At which biaxial strain in its plane does the mean nearest-neighbour distance of Bi5SbTe9 (single layer) reach 3.100 Å, within 0.001 Å? Calculations with MACE-MPA-0 in MACE 0.3.16 are used to find out. The available settings are limited to -1, -0.5, 0, +0.5 and +1 %.

First up is −1 %, giving 3.086 Å.
The value so far is too low. Since stretching a crystal usually moves its atoms apart, the next run uses 0 %, which gives 3.093 Å.
Using a straight line through the two latest runs, the estimate is about +1.00 %. The nearest setting available is +1 %. Result: 3.100 Å.
This result is within tolerance, and the search is done.

All of the runs above appear in the following table, in order of execution.

| strain (%) | mean nearest-neighbour distance (Å) |
|---|---|
| −1 | 3.086 |
| 0 | 3.093 |
| 1 | 3.100 |